Among 11 films that contain oxygen, we are looking for one whose electron affinity is 6.39 eV, to within 0.20 eV. Each candidate is calculated in turn with PBEsol in GPAW 26.7.0. All calculations start from crystal structures relaxed with r2SCAN. Earlier calculations give us a starting point: the band gap of each candidate, shown in the table below.

| candidate | crystal structure | film | band gap (eV) |
|---|---|---|---|
| NaReO4(101) | I4_1/a | 9.8 Å | 3.7 |
| LaCuO2(11-20) | R-3m | 9.6 Å | 1.9 |
| MgO(001) | – | 8 Å, Mg at the surface | 3.8 |
| TiSiO4(010) | Cmmm | 6.3 Å | 1.3 |
| ZnO(10-10) | wurtzite | 11.4 Å | 0.9 |
| AgReO4(001) | I4_1/a | 8.5 Å | 1.8 |
| HfSnO4(110) | I4_1md | 7.2 Å | 2.2 |
| MgSiO3(001) | C2/c | 7.4 Å | 3.0 |
| ZrHfTi2O8(010) | Imm2 | 10.1 Å | 1.8 |
| Ga2O3(0001) | R-3c | 9.0 Å | 2.8 |
| ZnWO4(010) | P2/c | 11.4 Å | 2.8 |

We can use what earlier results tell us about films that contain oxygen. In these, the ones with a larger band gap mostly have a smaller electron affinity, and this steers the search. Our first calculation is for ZnWO4(010), with a result of 4.33 eV. Too low. The next candidate should have a smaller band gap, so we pick AgReO4(001), with 1.8 eV, and get 5.30 eV. The value lies below the target, so we turn to TiSiO4(010), whose band gap of 1.3 eV is smaller. It comes out at 6.39 eV. This crystal matches the target of 6.39 eV, so the search ends after three runs.